The aim of this search is a mean nearest-neighbour distance of 2.940 Å within 0.030 Å among 15 crystals that contain zirconium. The mean nearest-neighbour distance of each candidate was calculated individually with rev-vdW-DF2 in VASP. The table below gives the known mean atomic mass for every candidate.

```
candidate    structure  mean atomic mass (u)
ZrPbS3             R3m                  78.9
ZrSnSe2S2           Pm                  72.0
ZrMoCl4           P2/m                  54.8
PbZrO3            P4mm                  69.3
ZrHf3S8           R-3m                  73.6
Zr2Ge2SnC         P3m1                  76.4
Zr3VC4           Pm-3m                  46.6
ZrSn3Te8            Cm                 122.3
Zr3Te2Se2S2       C2/m                  83.4
Zr2Te3Se          P3m1                 107.4
ZrPbCO            P3m1                  81.6
CaZrCo10        P6/mmm                  60.1
ZrSnTe4           P3m1                 120.1
ZrMoN2             P-6                  53.8
ZrHfSnSe6         P3m1                  95.8
```

To choose among the candidates, I relied on earlier results for crystals that contain zirconium: in these, the mean nearest-neighbour distance is mostly larger where the mean atomic mass is higher.

1. The mean nearest-neighbour distance of ZrMoCl4, the first candidate, is 2.526 Å.
2. Since the result falls short of the target, the next candidate has a higher mean atomic mass. I took ZrHfSnSe6 (95.8 u) and obtained 2.703 Å.
3. The value is below the target. Moving to a higher mean atomic mass, I calculated ZrSnTe4, whose mean atomic mass is 120.1 u, and found 2.938 Å.

This crystal is therefore the one I was looking for.